In this example, the question is at which biaxial strain in the plane normal to [111] the shortest interatomic distance of ZnCu (CsCl type) reaches 2.495 Å, within 0.001 Å. To answer it, we run calculations with PBEsol in the unnamed plane-wave code. Before you choose, check which settings are available. The calculations exist only for 0, +0.42, +0.83, +1.67 and +2.08 %.

At +1.67 %, the first run comes out at 2.499 Å. Too high so far. One run is not enough to tell the direction, so the next calculation is at +0.42 %, giving 2.514 Å.

Using a straight line through the two latest results, the estimate is about +2.00 %. The closest setting we can use is +2.08 %, and it yields 2.495 Å. We are now within the tolerance, which ends the search after three runs.

To keep track of what we did, the next table gathers each run in the order it was made.

```
strain (%)	shortest distance (Å)
1.67	2.499
0.42	2.514
2.08	2.495
```